Which of the films with (11-20) faces has the wanted band gap

I looked for a band gap of 2.6 eV, within 0.1 eV, among 15 films with (11-20) faces. Each candidate was calculated in turn, using HSE06 in the unnamed plane-wave code. From earlier calculations, the candidates have the following mean nearest-neighbour distances.

```
candidate        crystal structure    film  mean nearest-neighbour distance (Å)
BaMg2As2(11-20)              P-3m1   8.9 Å                                 2.75
CaSnO3(11-20)                  R-3  11.0 Å                                 2.07
SnPb3O6(11-20)                 R-3   5.9 Å                                 2.07
ZrZnN2(11-20)                 P3m1   9.8 Å                                 1.97
ZnSiO3(11-20)                  R-3   4.8 Å                                 1.76
InHgPSe(11-20)                 R3m  10.5 Å                                 2.53
MgTe(11-20)              NiAs type  10.5 Å                                 2.85
ZnInAsTe(11-20)                R3m  10.7 Å                                 2.54
In2O3(11-20)                  R-3c   5.5 Å                                 2.07
GaCdSbSe(11-20)                R3m   6.5 Å                                 2.54
MgZn2P2(11-20)               P-3m1   3.9 Å                                 2.40
In2S3(11-20)                  R-3c   6.6 Å                                 2.49
ScInSe2(11-20)                 R3m   7.6 Å                                 2.64
ZnAlPS(11-20)                  R3m  13.4 Å                                 2.31
BaNiF6(11-20)                 R-3m   3.7 Å                                 1.89
```

Earlier results for films with (11-20) faces show that those with a larger mean nearest-neighbour distance mostly have a smaller band gap. I used that to pick the next candidate.

The first candidate was CaSnO3(11-20). Its band gap came out at 4.0 eV.

Too high. Next was In2S3(11-20), with a larger mean nearest-neighbour distance of 2.49 Å. The result was 1.9 eV.

A straight line through the last two results puts the target at a mean nearest-neighbour distance of about 2.35 Å. Of those left, ZnAlPS(11-20) comes nearest, at 2.31 Å. It gave 2.6 eV.

This one fits, so I stopped here.